We have 11 crystals that contain carbon and want one whose effective electron mass is 0.483 mₑ, plus or minus 0.040 mₑ. One candidate at a time, we calculate it with GLLB-SC in GPAW 26.7.0. The structures weren't relaxed again. They had been relaxed with HSE06+D3 before.

Each candidate's band gap is already known from earlier calculations, and the table shows them.

```
candidate,structure,band gap (eV)
HgH6C2,P2_1/c,6.915
MgH6C2,P2_1/c,6.397
PH2SeC8F3,P-1,2.272
CO2,P4_2/mnm,11.313
ZnH6C2,P2_1/c,7.138
Se2C,rutile,3.738
Se2C,P4_2/mnm,3.740
CO2,rutile,11.299
CS2,rutile,4.776
Te2C,P4_2/mnm,1.740
CS2,P4_2/mnm,4.776
```

For crystals that contain carbon, the band gap and the effective electron mass have mostly moved in opposite directions in earlier results: a larger band gap, a smaller effective electron mass. That tells us where to look next.

First we calculate Se2C (P4_2/mnm). The result is 1.399 mₑ.

Too high. We go to a larger band gap and take MgH6C2, whose band gap is 6.397 eV. That gives 0.508 mₑ.

Since the result is within the tolerance of the target value, this is the crystal we wanted.